We calculate the Fermi velocity of 12 crystals of space group P-6m2 one by one with PBE in Elk until one lands within 0.10 ×10⁵ m/s of 3.23 ×10⁵ m/s. We have the mean atomic mass for all candidates in advance, as listed here.

| candidate | mean atomic mass (u) |
|---|---|
| LaNiAg | 101.82 |
| BaPbP | 125.17 |
| HfRuN2 | 76.89 |
| ZrNbN2 | 53.04 |
| InAg3 | 109.61 |
| HfVN2 | 64.36 |
| NiRu3 | 90.48 |
| HfWN2 | 97.59 |
| SrPbP | 108.60 |
| LiLaAg | 84.57 |
| LaCuAg | 103.44 |
| HfNbN2 | 74.85 |

Earlier results show a trend within crystals of space group P-6m2. A higher mean atomic mass mostly comes with a higher Fermi velocity, which points to the next candidate. Starting with LaCuAg, we obtain 4.80 ×10⁵ m/s. Above target. Next comes NiRu3, with a lower mean atomic mass (90.48 u), and the result is 4.07 ×10⁵ m/s. A linear estimate places the target at about 75.57 u in mean atomic mass, so we run HfNbN2, whose mean atomic mass of 74.85 u is nearest. The result is 4.54 ×10⁵ m/s. Against expectation, HfNbN2 shifts the result away from the target. We conclude that mean atomic mass alone does not control it and continue. To bring the value down, we pick a crystal with a lower mean atomic mass, HfVN2 at 64.36 u. It gives 3.17 ×10⁵ m/s. This crystal meets the target of 3.23 ×10⁵ m/s, so the search ends after four runs.